A search of crystals of four elements for a given minimum direct gap

The question in this section is which of 12 crystals of four elements has a minimum direct gap of 1.137 eV, to within 0.030 eV. The minimum direct gap was calculated one candidate at a time with LDA in GPAW. All structures had first been relaxed with r2SCAN+rVV10, and these relaxed structures were then used for the calculations. The following table lists the known mean atomic mass of each candidate.

| candidate | structure | mean atomic mass (u) |
|---|---|---|
| CdPbSeS | R3m | 107.66 |
| Mo4Te4Se3S | Pm | 96.93 |
| Ge4TeSeS2 | Pm | 70.15 |
| YPbPI2 | P-6m2 | 116.18 |
| TaSn2SbO6 | Pmm2 | 63.61 |
| GeBi4Te6S | P-3m1 | 142.18 |
| Ge3SnTeSe3 | Pm | 87.64 |
| GeBi3SbSe7 | P3m1 | 114.51 |
| SnPHO3 | Cc | 33.11 |
| Mn2P2Se3S3 | R3 | 50.49 |
| GeBiSbTe4 | Pm | 130.54 |
| ScGe2BiTe5 | P3m1 | 115.24 |

Previous results indicate that, for crystals of four elements, those with a higher mean atomic mass tend to have a smaller minimum direct gap. I used this to select the candidates. The first candidate is SnPHO3, and its minimum direct gap comes out as 3.472 eV. The value is above the target, so the next candidate has a higher mean atomic mass. This is GeBiSbTe4 (130.54 u), which gives 0.288 eV. The last two results give a linear estimate of about 104.56 u for the mean atomic mass. Among those left, CdPbSeS comes nearest at 107.66 u, and its result is 1.137 eV. CdPbSeS comes out at 1.137 eV, which meets the target of 1.137 eV, so three runs were enough.